TiW (CsCl type): transverse strain against strain along [111] under uniaxial stress

For TiW (CsCl type), the transverse strain should be -0.303 %, within 0.070 %. Which strain along [111] under uniaxial stress gives this? EAM calculations in LAMMPS 22 Jul 2025 are used to find out. The available settings are -2.4, -1.2, +1.2 and +2.4 %, and no others.

We begin at -1.2 % and get 0.329 %. The current value is too high. Physics tells us that a crystal that is stretched in one direction usually shrinks across it. This points to +2.4 %, which gives -0.661 %. A linear estimate from the last two runs gives about +1.1 %. The closest setting we can use is +1.2 %. The result is -0.330 %. This meets the target -0.303 %. No further runs are needed.